The question was which biaxial strain in the (100) plane brings the volume per atom of VZn2Al (P4/mmm) to 13.133 Å³, give or take 0.030 Å³. I answered it with PBEsol runs in Quantum ESPRESSO 7.5. We can only run it at -3, -2, -1 and 0 %.

I began with a run at -1 %. It came out at 13.332 Å³.
We are too high at this point. It is known that stretching a crystal usually gives it more volume. That points to -3 %, which gives 12.969 Å³.
Drawing a straight line through the last two points gives about -2.1 %. The closest I could run was -2 %, which gave 13.151 Å³.
So -2 % does it, with 13.151 Å³. In total I needed three runs.